Crystals that contain palladium: picking a crystal by its Young's modulus

Which of 11 crystals that contain palladium has a Young's modulus of 127 GPa, within 3 GPa? You calculate the Young's modulus for one candidate at a time with PET-MAD-S 1.6 in UPET.

For each candidate we already know the volume per atom from previous calculations, as the table shows.

| candidate | structure | volume per atom (Å³) |
|---|---|---|
| TiPdSi2 | Pmn2_1 | 14.3 |
| ZnAl6Pd | Pmmm | 15.2 |
| V3Pd2 | I4/mmm | 13.9 |
| AgPdSnSb | P3m1 | 22.2 |
| CdPdP4 | Pc | 18.3 |
| NaPd2 | P6_3/mmc | 17.7 |
| Pd2Bi2TeSe | P2_1 | 24.3 |
| Pd4Si3Ge | Pm | 15.1 |
| Ga3Pd4Si | R3 | 14.5 |
| InPd2 | P6_3/mmc | 16.7 |
| TaNbPd2 | Pccm | 16.5 |

Earlier results for crystals that contain palladium show that a larger volume per atom mostly goes with a lower Young's modulus. We use this to choose the next candidate.

The search begins with InPd2. The calculation yields a Young's modulus of 87 GPa. The value is too low. Next is V3Pd2, whose volume per atom of 13.9 Å³ is smaller, and the result is 146 GPa. A linear estimate from the last two results points to a volume per atom near 14.8 Å³. The closest remaining candidate is Pd4Si3Ge (15.1 Å³), which yields 158 GPa. With Pd4Si3Ge, the value moves the wrong way. The volume per atom does not tell the whole story, so you keep searching. To bring the value down, you take TaNbPd2, with a larger volume per atom (16.5 Å³), and obtain 128 GPa. The value is close enough to 127 GPa, so this crystal is the answer.